### Finding the pressure at which MgCdSeS (P3m1) reaches a target lattice parameter c

The aim was to find the pressure that brings the lattice parameter c of MgCdSeS (P3m1) to 6.623 Å, within a tolerance of 0.010 Å, on the basis of PBEsol calculations carried out in VASP. Runs can be carried out only at 0, 1.5, 3 and 6 GPa, with no intermediate settings.

At 0 GPa, the initial run returns 6.737 Å. It is known that pressure usually shortens the lattice parameters. As the value reached so far is too high, the search moves to the side this points to, where 1.5 GPa gives 6.678 Å. The linear estimate based on the last two runs is about 2.9 GPa, and the closest setting that can be used, 3 GPa, gives 6.625 Å. Since this is within the tolerance, the search is complete after three runs.